## Finding the biaxial strain in the (001) plane that gives K2MgH4 (I4/mmm) a wanted volume per atom

At which biaxial strain in the (001) plane does the volume per atom of K2MgH4 (I4/mmm) reach 15.555 Å³, within 0.040 Å³? This is answered with PBEsol calculations in the unnamed code. Only the following settings can be run: 0, +1.2, +2.4 and +3.6 %.

Run 1 is at +3.6 %. It gives 16.093 Å³. Current value: too high. Because stretching a crystal usually gives it more volume, the search moves toward +2.4 %. Result: 15.817 Å³. Drawing a straight line through the last two points puts the target near +1.3 %. We run at +1.2 %, the closest setting, and get 15.544 Å³. This is within the tolerance, so the search stops here.